The task is to determine the pressure at which the volume per atom of LaYGa2O6 (R32) reaches 10.956 Å³, within 0.040 Å³. This is addressed by calculations with MACE-MPA-0 in MACE. Calculations are available only at the following settings: 0, 5, 10 and 15 GPa.

The first run, at 0 GPa, gives 11.783 Å³. At this stage the result is too high. It is known that pressure lowers the volume per atom. The search therefore moves to 10 GPa, where the value is 11.190 Å³.

Using a linear estimate from the last two runs, the target lies at about 13.9 GPa. The nearest available setting, 15 GPa, gives 10.952 Å³. This is within tolerance. The setting 15 GPa, giving 10.952 Å³, is therefore accepted after three runs.

A summary of the runs, arranged in the order in which they were made, is given in the following table.

```
pressure (GPa)	volume per atom (Å³)
0	11.783
10	11.190
15	10.952
```